At which strain along [001] under uniaxial stress does the mean nearest-neighbour distance of GdNi (Cmcm) come to 2.7366 Å, to within 0.0008 Å? Calculations with MACE-MPA-0 in MACE are used to find out. Only the settings -3.6, -2.4, -1.2 and 0 % can be run.

A first calculation at 0 % yields 2.7402 Å.

Stretching a crystal usually moves its atoms apart, and the value so far is too high. The next run accordingly uses -2.4 % and yields 2.7370 Å.

This is within the tolerance, and the search ends.